# Matching a required mean nearest-neighbour distance within crystals that contain oxygen

Which of 13 crystals that contain oxygen has a mean nearest-neighbour distance of 1.93 Å, within 0.02 Å? The mean nearest-neighbour distance is calculated with PET-OMat-S in UPET 0.3.1 for one candidate at a time. Each candidate's mean atomic mass is known in advance and appears in the following table.

| candidate | mean atomic mass (u) |
|---|---|
| ZnO (P6_3/mmc) | 40.69 |
| SrMnFeBiO6 (R3) | 50.34 |
| MnHgPb2O4 (P4/mmm) | 91.74 |
| CoSO4 (Cmcm) | 25.83 |
| RuPbO3 (cubic perovskite) | 71.25 |
| Ba3Mn4PbO12 (P-3m1) | 51.55 |
| Zr2HfTiO8 (P-4m2) | 44.73 |
| V2MnAuO7 (C2) | 42.34 |
| Ba2LaAg3O7 (Pmmm) | 65.32 |
| La3Al2RuO9 (P4/mmm) | 47.72 |
| Na2MoO4 (Cmcm) | 29.42 |
| AlGaRu4O8 (F-43m) | 44.93 |
| TaNb3N4O4 (P1) | 48.31 |

For crystals that contain oxygen, earlier results indicate that the mean atomic mass and the mean nearest-neighbour distance mostly rise together: a higher mean atomic mass tends to accompany a larger mean nearest-neighbour distance. The choice of candidates follows this.

The first candidate is SrMnFeBiO6, with a mean nearest-neighbour distance of 2.05 Å.

Because the result is too high, ZnO is calculated next. Its mean atomic mass of 40.69 u is lower, and it yields 2.00 Å.

A linear estimate from the last two results puts the target near a mean atomic mass of 27.18 u. The nearest remaining candidate is CoSO4 (25.83 u), which yields 1.58 Å.

The result lies below the target. The search therefore moves to Na2MoO4, whose mean atomic mass is higher at 29.42 u, and obtains 1.94 Å.

This crystal matches the target 1.93 Å, so the search stops here after four runs.